Which strain along [111] under uniaxial stress brings the mean nearest-neighbour distance of Cu (fcc) to 2.506 Å? We accept results within 0.001 Å. Each run is done with the unnamed code at the PBEsol level. Runs can be done at 0, +1, +2 and +3 % and nowhere else. Any answer has to come from one of these settings.

Starting point: 0 %. This gives 2.519 Å. The opening run used one end of the settings. Its value is above what we want. Only the settings on one side can help now. With +1 %, the result is 2.512 Å.

The last two runs suggest, by a straight line, a setting of about +1.9 %. The closest we can use is +2 %. It gives 2.506 Å. This value is close enough to the target of 2.506 Å. The search took three runs.